This search concerns AlGaInP3 (Imm2). We want the biaxial strain in the (001) plane at which its minimum direct gap is 1.77 eV, within 0.01 eV. All runs use r2SCAN in GPAW. The crystal structures were relaxed beforehand with another method, PBEsol. Pick the setting from this list: 0, +1, +2 and +3 %. Other values cannot be run.

Run 1 is at +1 %. We get 1.84 eV. This is too high. One run does not show which way to go. So we make a second run at +2 %. It gives 1.77 eV. The result is within the tolerance. The search is done.